### Tuning the volume per atom of Li2S (antifluorite) by biaxial strain in the (110) plane

This section finds, by PBE calculations in VASP, the biaxial strain in the (110) plane at which the volume per atom of Li2S (antifluorite) comes within 0.06 Å³ of 16.19 Å³. Calculations are available only at 0, +1.2, +2.4 and +3.6 %.

The first run, at 0 %, gives 15.44 Å³.

It is known that stretching a crystal usually gives it more volume. As the value so far is too low, the search continued with +1.2 %. The result was 15.74 Å³.

The value moved toward the target without reaching it, so the setting is taken further, to +2.4 %. Result: 16.03 Å³.

The straight line through the previous two results meets the target at roughly +3.1 %, so the next run is at +3.6 %, the closest setting available. It gives 16.33 Å³.

Between the adjacent settings +2.4 % and +3.6 % the result passes the target 16.19 Å³, but neither value is within the tolerance. The nearest result belongs to +3.6 % and is 16.33 Å³. Interpolating linearly, the target would be reached at about +3.0 %.